The question is which of 11 films with (110) faces that contain antimony has a surface energy of 0.41 J/m², within 0.03 J/m². We calculate the surface energy with PET-OMAD-S in UPET, one candidate at a time.

Previous calculations supply the mean nearest-neighbour distance of each candidate. They are summarised in the following table.

```
candidate       crystal structure    film  mean nearest-neighbour distance (Å)
Ba2AgSb(110)              Heusler  11.6 Å                                3.438
GaSb(110)             zinc blende  17.3 Å                                2.638
ScPdSb(110)          half-Heusler   4.4 Å                                2.576
InSb(110)             zinc blende   6.9 Å                                2.819
BSb(110)              zinc blende   7.4 Å                                2.214
NbSb2(110)                   C2/m  13.4 Å                                2.824
CdAgSb(110)          half-Heusler   9.3 Å                                2.799
SbO2(110)                    C2/c  10.1 Å                                1.976
TaMo2SbN2(110)               P4mm   4.4 Å                                2.033
LaSb2(110)                   Cmce   4.5 Å                                2.981
In2SbAs(110)                I-42d   6.7 Å                                2.677
```

We let earlier results guide the search. For films with (110) faces that contain antimony, those with a larger mean nearest-neighbour distance have mostly shown a lower surface energy. For the first candidate, BSb(110), the result is 1.29 J/m². Since the value is too high, we picked Ba2AgSb(110), which has a larger mean nearest-neighbour distance of 3.438 Å. The result is 0.42 J/m². The result lies close enough to 0.41 J/m², which makes this crystal the one we wanted. The search ended after two runs.